At what pressure does the lattice parameter a of MoSi2 (I4/mmm) reach 3.191 Å, to within 0.001 Å? We answer this with calculations using r2SCAN in GPAW. It should be borne in mind that the computations are limited to 0, 1.5, 3 and 6 GPa.

We begin at 0 GPa and obtain 3.207 Å. Our value is too high at this stage. Since pressure usually shortens the lattice parameters, the next setting to try is 3 GPa, and it gives 3.191 Å. The value is now close enough to 3.191 Å, and no further runs are needed.